# A wanted band gap among crystals that contain tungsten

Which of 10 crystals that contain tungsten has a band gap of 0.77 eV, within 0.10 eV? This is found by calculations with PBE0 in the unnamed plane-wave code, one candidate at a time. The crystal structures were relaxed beforehand with PBEsol. This is a different method.

The mean atomic mass of each candidate is available beforehand. It is shown here.

| candidate | mean atomic mass (u) |
|---|---|
| W3MoO12 (Pmm2) | 52 |
| W2MoSi4Ge2 (C2) | 80 |
| WS3 (P4/ncc) | 70 |
| W2MoGe6 (C222) | 100 |
| W3SeO12 (Pmm2) | 51 |
| W2MoSi6 (C222) | 70 |
| WSe3 (P4/ncc) | 105 |
| W3TeO12 (Pmm2) | 54 |
| WO3 (P4/ncc) | 58 |
| W2MoSiGe5 (C2) | 95 |

It has been found for crystals that contain tungsten that, where the mean atomic mass is higher, the band gap is mostly smaller. This guides the search.

For W3SeO12, taken first, a band gap of 2.88 eV is found. Too high a value is found. Next comes W2MoSiGe5, whose mean atomic mass is higher, at 95 u. The result is 0.00 eV. A straight line through the last two results puts the target at a mean atomic mass of about 83 u. Of the crystals left, W2MoSi4Ge2 comes nearest, with 80 u. It gives 0.88 eV. The search ends without a match. From the results so far and the search rule, the wanted crystal should have a mean atomic mass between 80 u and 95 u. No untried candidate falls in this range. The closest result was obtained for W2MoSi4Ge2, at 0.88 eV.